**Adjustment of biaxial strain in the (001) plane to set the isotopically pure lattice thermal conductivity at 300 K of ZnS (zinc blende)**

At what biaxial strain in the (001) plane does the isotopically pure lattice thermal conductivity at 300 K of ZnS (zinc blende) equal 52 W/(m K) to within 1 W/(m K)? This is determined by PBEsol calculations in VASP 6.6.1. The set of permitted settings is restricted to -1, 0, +1 and +2 %.

At 0 % the calculation yields 48 W/(m K). Result below target, direction unknown. Second run at +1 %: 47 W/(m K). Wrong direction. Next run at −1 %, on the opposite side: 52 W/(m K). With this result the target of 52 W/(m K) is reached within the tolerance, and the search stops.